Goal for ZnSe (wurtzite): find the biaxial strain in the (0001) plane at which its density reaches 5.374 g/cm³, within 0.010 g/cm³. We calculate this with PET-MAD-S 1.6 in UPET. The available settings are limited to -1.5, -0.75, 0, +0.75 and +1.5 %, and the answer must be sought among these.

First run at 0 %: 5.260 g/cm³. The value so far is too low. Since stretching a crystal usually lowers its density, the next run uses −0.75 %, which gives 5.316 g/cm³.

Going by a linear estimate, about −1.53 %. The nearest setting is −1.5 %, giving 5.374 g/cm³. This falls within the tolerance of the target, and the search ends after three runs.